**Using the strain along [11-20] under uniaxial stress to bring the density of CoPdO2 (R-3m) to a wanted value**

Problem: at which strain along [11-20] under uniaxial stress does the density of CoPdO2 (R-3m) reach 8.195 g/cm³, within 0.007 g/cm³? We answer this with PET-OMAD-S calculations in UPET. Calculations are available only at the following settings: -1.2, 0, +1.2 and +2.4 %.

A first calculation at 0 % returns 8.142 g/cm³.

So far the result is too low. We know that stretching a crystal usually lowers its density. Following that, the next run uses -1.2 % and yields 8.192 g/cm³.

That value lies close enough to the target of 8.195 g/cm³, and the search stops after two runs.